Question: at which thickness of a film with (110) faces does the mean nearest-neighbour distance of Hf (fcc) reach 3.08 Å, within 0.01 Å? Calculations with CHGNet 0.3.0 in the chgnet package answer it. Runs can be made only at 4.7, 9.4, 14 and 18.7 Å. Settings in between cannot be run.

Start at 14 Å. Result: 3.06 Å.

This is too low. One run does not show the direction. A second run at 18.7 Å gives 3.08 Å. The target was 3.08 Å. This result is within the tolerance, so the search ends.